Here we search among 13 crystals that contain silicon for an elastic constant C12 of 208.2 GPa. A result within 7.0 GPa counts as a match. We calculate the candidates one after another with SevenNet-l3i5 in SevenNet.

The following table gives one value per candidate: its volume per atom, as found in earlier calculations.

| candidate | structure | volume per atom (Å³) |
|---|---|---|
| Ni3PdPt2Si6 | P4mm | 13.10 |
| BaSc4Si3 | P4/mmm | 24.22 |
| MgZnSiGeP4 | I-4 | 20.98 |
| SiGe | NiAs type | 18.22 |
| MnCoNiSi | F-43m | 11.26 |
| Si8Ge3Sn | P3m1 | 22.28 |
| GdNiRuSi2 | I-4m2 | 16.13 |
| ZnSiN2 | R-3m | 8.88 |
| ZnSiN2 | R3m | 10.72 |
| Sr6SiGeO2 | P4/mmm | 26.24 |
| Zr3Co3Si2Ge | P-6 | 15.06 |
| Zr5AlSiC3 | R3m | 16.21 |
| Ir3Si | Cu3Au type | 14.02 |

Earlier results for crystals that contain silicon show that those with a larger volume per atom mostly have a lower elastic constant C12. We can use this to guide our choice among the candidates.

Our first choice is Zr5AlSiC3, and the calculation gives 91.9 GPa.

Too low. So the next pick has a smaller volume per atom. ZnSiN2 (R-3m), with 8.88 Å³, gives 212.6 GPa.

This matches the target of 208.2 GPa, so this crystal is the one we were looking for. The search took two runs.